So, for HfSn3Se6S2 (single layer): which biaxial strain in its plane brings its mean nearest-neighbour distance to 2.640 Å, to within 0.001 Å? We'll work it out with r2SCAN, using VASP. Keep in mind that the choices are -1.5, -0.75, 0, +0.75 and +1.5 %. We can't do a run at any other setting.

Our first run is at +1.5 %, and it comes out at 2.661 Å. So far the result is too high. The physics helps here: stretching a crystal usually moves its atoms apart. Following that, we pick 0 %, which comes out at 2.648 Å. A straight line through the last two runs hits the target at about -0.92 %. The nearest setting we can use is -0.75 %, which gives 2.640 Å. This result meets the target within the tolerance, and with three runs made, we're finished.